Finding the biaxial strain in the (0001) plane that gives NiAuSn2 (P-6m2) the wanted density

For NiAuSn2 (P-6m2), the density should come to 10.167 g/cm³, within 0.010 g/cm³, and the task is to find the biaxial strain in the (0001) plane that does this. Calculations are made with MACE-MPA-0 in MACE 0.3.16. The calculations can be set up at -3.6, -2.4, -1.2 and 0 %, and at no other settings.

At 0 % the result is 9.969 g/cm³.

So far the result is too low. It is known that stretching a crystal usually lowers its density. That points to -2.4 % as the next setting, and it gives 10.169 g/cm³.

With this result inside the tolerance, the search is complete after two runs.

An interpolation between runs gives about -2.38 % for exactly 10.167 g/cm³.